Screening of crystals that contain arsenic for density of states near the Fermi level

Which of 14 crystals that contain arsenic has a density of states near the Fermi level of 0.17 states/eV per atom, within 0.03 states/eV per atom? The density of states near the Fermi level is calculated for one candidate at a time with LDA in CP2K 2026.2. Before these calculations, the structures were relaxed with r2SCAN.

Known values of mean atomic mass for the candidates are as follows.

| candidate | mean atomic mass (u) |
|---|---|
| RbLaAs (Imm2) | 99.8 |
| KAsTe2 (P4/mbm) | 92.3 |
| In2AsN (R3m) | 79.6 |
| Cu2AgAsSe4 (I-42m) | 78.2 |
| Zn3As2 (Pn-3m) | 69.2 |
| Y4ScAs5 (I4/m) | 77.5 |
| KLaAs (Imm2) | 84.3 |
| GaBSbAs (Pmm2) | 69.3 |
| NaAsTe2 (P4/mbm) | 88.3 |
| Mg3Cu3As4 (P-43m) | 56.3 |
| RbAsTe2 (P4/mbm) | 103.9 |
| AlGa4As4N (R3m) | 62.0 |
| AlGa4As3N2 (R3m) | 55.9 |
| Sc5As4Se (I4/m) | 60.3 |

In earlier results for crystals that contain arsenic, those with a higher mean atomic mass mostly showed a higher density of states near the Fermi level. Candidates are chosen with this in mind.

For Y4ScAs5, the first candidate, the density of states near the Fermi level comes out as 0.12 states/eV per atom.

Too low, so the search turns to a higher mean atomic mass, choosing In2AsN (79.6 u), which gives 0.15 states/eV per atom.

The search ends here, as this crystal fulfils the requirement.